To find which of 9 crystals that contain aluminium reaches a band gap of 4.7 eV (within 0.1 eV), I calculated candidates one after the other using PBEsol+D3(BJ) in GPAW.

Here is the mean nearest-neighbour distance for each candidate, taken from earlier calculations:

```
candidate	mean nearest-neighbour distance (Å)
AlAs (wurtzite)	2.44
AlGa3AsP3 (Cm)	2.36
Al2SeS (P-6m2)	2.37
Al4SbAsP2 (Amm2)	2.41
Al3AsP2 (P3m1)	2.37
Al2SbP (P-4m2)	2.45
AlN (rock salt)	2.01
Al2Pb (CdI2 type)	2.89
Al2SeS (P6_3mc)	2.37
```

Earlier results for crystals that contain aluminium show that those with a larger mean nearest-neighbour distance mostly have a smaller band gap, so I used that to guide the choice. Al2SeS (P6_3mc) came first and gave 1.0 eV. Too low, so I picked AlN, whose mean nearest-neighbour distance of 2.01 Å is smaller. Its result was 4.7 eV. This one fits, and the search ended after two runs.